**Adjusting strain along [100] under uniaxial stress to reach a set minimum direct gap in LaHfNO2 (I2_12_12_1)**

The aim was to find the strain along [100] under uniaxial stress at which the minimum direct gap of LaHfNO2 (I2_12_12_1) reached 3.380 eV, within 0.005 eV. Calculations with LAK in VASP 6.6.1 were used to answer this. These calculations started from structures that had already been relaxed with r2SCAN. Calculations could be carried out only at -1, -0.5, 0, +0.5 and +1 %.

At 0 %, the first run gave 3.394 eV. The value was above the target. Since one run gave no direction, a second run followed at -1 %, giving 3.423 eV. From the last two runs, a linear estimate placed the target near +0.48 %. The nearest available setting, +0.5 %, gave 3.369 eV. The target of 3.380 eV fell between the results of 0 % and +0.5 %, two neighbouring settings, and neither result was within the tolerance. The search therefore ended without a match. Of the two, +0.5 % came closest, with 3.369 eV. Interpolating linearly between the two results gave an estimate of about +0.28 % for the target.

The table below lists every run described above, in the order in which it was carried out.

```
strain (%)  minimum direct gap (eV)
0                             3.394
-1                            3.423
0.5                           3.369
```